The Fermi velocity of Ni2HgSi (P4/mmm) should reach 6.51 ×10⁵ m/s, within 0.02 ×10⁵ m/s. The pressure needed for this is found from PBE calculations in VASP 6.6.1. Calculations are available only at the following settings: 0, 4, 8, 12 and 16 GPa.

At 0 GPa, the first run yields 6.04 ×10⁵ m/s.

Because the first setting lay at the limit of the range and the value came out too low, only one side is left to search. The run at 4 GPa gives 6.19 ×10⁵ m/s.

The last two runs, joined by a straight line, meet the target at about 12.5 GPa. The run at 12 GPa, the nearest available, gives 6.42 ×10⁵ m/s.

Drawing a straight line through the last two results puts the target near 15.1 GPa. At 16 GPa, the nearest setting, the value is 6.51 ×10⁵ m/s.

This is within the tolerance, which ends the search after four runs.